The question is at which share of Si replaced by Ge the mean nearest-neighbour distance of Si (diamond) reaches 2.490 Å, within 0.006 Å, and PBE calculations in VASP 6.6.1 are used to find it. The choice is restricted to 0, 25, 50, 75 and 100 %, since those are the only settings at which runs can be made.

The search begins at 0 %, which gives 2.368 Å. The first run used the setting at the very end of the range, and its result was too low, so the search continued with the settings on the only side left, beginning with 50 %. It gave 2.423 Å. Continuing in the same direction to 75 %, since the previous step did not go far enough, gives 2.446 Å. Since the value moved the right way but fell short, 100 % comes next and gives 2.493 Å. That is within the tolerance of the target, so the search stops here. If the value is to be 2.490 Å exactly, interpolation between the runs gives about 98.4 %.